Which of 13 crystals that contain tungsten reaches a density of 7.123 g/cm³, within 0.300 g/cm³? We answer by computing candidates in turn with r2SCAN in VASP.

The following table gives the known mean atomic mass for all candidates.

| candidate | structure | mean atomic mass (u) |
|---|---|---|
| TaWO4 | Pmmm | 71 |
| ZrWMo | Imma | 124 |
| WMo2C3 | Cm | 69 |
| TiRu2WO8 | P2/m | 47 |
| VW2MoSi8 | P2/m | 62 |
| Ta2NbW3C5 | P1 | 97 |
| WPb3O6 | Fm-3m | 90 |
| W3Mo5N8 | Cm | 71 |
| ZnWN2 | P6_3/mmc | 69 |
| ZrWSi2 | Pmc2_1 | 83 |
| TiW3 | C2/m | 150 |
| Nb2W2Mo | Cm | 130 |
| W3Mo | Fm-3m | 162 |

In earlier results for crystals that contain tungsten, a higher mean atomic mass usually accompanies a higher density. Candidates are chosen with this in mind. Our first candidate, WPb3O6, yields 9.390 g/cm³. The result is too high. We therefore pick a crystal with a lower mean atomic mass: VW2MoSi8, at 62 u. It gives 7.738 g/cm³. By a linear estimate, the target corresponds to a mean atomic mass of about 52 u. TiRu2WO8, at 47 u, is the nearest remaining choice. It yields 7.232 g/cm³. It matches 7.123 g/cm³ within the tolerance. The search ends after three runs.